## Locating the biaxial strain in the (0001) plane that yields a desired density for NaYSe2 (R-3m)

We determine the biaxial strain in the (0001) plane at which NaYSe2 (R-3m) attains a density of 4.618 g/cm³ to within 0.007 g/cm³, using PET-OMAD-S in UPET 0.3.1. Calculations are available only at -2.4, -1.6, -0.8 and 0 %.

We start at 0 % and obtain 4.488 g/cm³. -0.8 % is chosen next because the value is too low and stretching a crystal usually lowers its density. This run gives 4.532 g/cm³. Linear estimation from the two latest runs gives about -2.36 %. The nearest available setting is -2.4 %, which returns 4.622 g/cm³. The result is close enough to the target of 4.618 g/cm³, so no further runs are needed.